Which of 13 sheets that contain palladium has a density of states near the Fermi level of 0.439 states/eV per atom, within 0.010 states/eV per atom? The density of states near the Fermi level is calculated with PBE+D3(BJ) in VASP 6.6.1, one candidate at a time. The following table lists the mean nearest-neighbour distance of each candidate, taken from earlier calculations.

\begin{tabular}{lrr}
\hline
candidate & form & mean nearest-neighbour distance (Å) \\
\hline
ScPd5I2 & 2 layers & 2.741 \\
TiPdMoS6 & single layer & 2.382 \\
Nb2PdS3O3 & 2 layers & 2.165 \\
TaNbPdSe6 & 2 layers & 2.532 \\
Ta2PdSe3S3 & 2 layers & 2.448 \\
Nb2PdS6 & 2 layers & 2.400 \\
AlPd4RuI2 & 2 layers & 2.709 \\
PdBi2 & single layer & 2.962 \\
TaNbPdS6 & single layer & 2.403 \\
Ta2PdSe2S4 & 2 layers & 2.434 \\
PdPtAsI & single layer & 2.556 \\
Nb2PdSe3S3 & 2 layers & 2.460 \\
ZrPdWS6 & single layer & 2.405 \\
\hline
\end{tabular}

Among sheets that contain palladium, a larger mean nearest-neighbour distance has mostly gone with a higher density of states near the Fermi level in earlier results, and the search uses this as a guide.

The first result is that of ZrPdWS6: 0.227 states/eV per atom. With the value too low, a candidate with a larger mean nearest-neighbour distance follows. PdPtAsI, whose mean nearest-neighbour distance is 2.556 Å, gives 0.433 states/eV per atom. The crystal therefore meets the condition, and no further candidates need to be checked.